### Re (hcp): tuning the mean nearest-neighbour distance through the pressure

We seek the pressure at which Re (hcp) has a mean nearest-neighbour distance of 2.732 Å. A deviation of 0.001 Å is accepted. The mean nearest-neighbour distance is calculated with optB88-vdW, using Quantum ESPRESSO 7.5. Only the settings 0, 2.5, 5 and 10 GPa can be computed. Values between them are not available.

The first run, at 0 GPa, gives 2.756 Å. So far the result is too high. It is known that pressure usually brings the atoms closer together. The search therefore moves to 2.5 GPa. The value there is 2.750 Å.

A straight line through the two latest results suggests about 10.0 GPa. Since 10 GPa is the nearest setting, we run there. It gives 2.732 Å. The result is close enough to 2.732 Å. The search is complete after three runs.

The following table summarises the runs. The order is that in which they were carried out.

```
pressure (GPa),mean nearest-neighbour distance (Å)
0,2.756
2.5,2.750
10,2.732
```